## Finding the biaxial strain in the (001) plane that gives ZrN (rock salt) a set mean nearest-neighbour distance

At which biaxial strain in the (001) plane does the mean nearest-neighbour distance of ZrN (rock salt) come to 2.25 Å, within 0.01 Å? We find out with WC in SIESTA. We restrict the search to the settings we can compute, which are -2.25, -1.5, -0.75 and 0 %.

The first run, at −0.75 %, gives 2.27 Å. Physics points the way here: stretching a crystal usually moves its atoms apart. With the value too high, we pick −2.25 %. The result is 2.23 Å. The last two runs give a linear estimate of about −1.50 %. We choose −1.5 %, the closest setting, and find 2.25 Å. This meets the target of 2.25 Å. The search ends.